The aim is a longitudinal speed of sound of 8.59 km/s for Si (diamond), with a tolerance of 0.20 km/s. The required share of Si replaced by Ge is located by a series of PBE calculations in Quantum ESPRESSO. The settings considered here are restricted to 0, 25, 50, 75 and 100 %.

The first run, at 100 %, yields 4.78 km/s. The first calculation used the setting at one end of the range and gave a value below the target. The search was accordingly restricted to the remaining side, where 50 % yielded 6.25 km/s. Since the target was approached but not reached, the setting is moved further, to 25 %, resulting in 7.22 km/s. The last step went in the right direction but not far enough, so 0 % is tried next. It gives 8.68 km/s. The result is therefore sufficiently close to the target of 8.59 km/s, and no further runs were needed. An exact value of 8.59 km/s would correspond, by interpolation between the runs, to roughly 1.5 %.